Finding the right biaxial strain in the (100) plane for a target volume per atom of HfTiPb2O6 (Pmm2)

Using PBEsol in VASP, we search for the biaxial strain in the (100) plane that gives HfTiPb2O6 (Pmm2) a volume per atom of 13.49 Å³, within a tolerance of 0.02 Å³. Only the settings -1, -0.5, 0, +0.5 and +1 % can actually be computed here.

The first run, at 0 %, gives 13.31 Å³. We are too low at the moment. Recall that stretching a crystal usually gives it more volume. Following that, we try +0.5 % next, which gives 13.40 Å³. From a linear estimate, the target should lie near +1.00 %. The closest setting available is +1 %, giving 13.49 Å³. That meets the target, so we stop after three runs.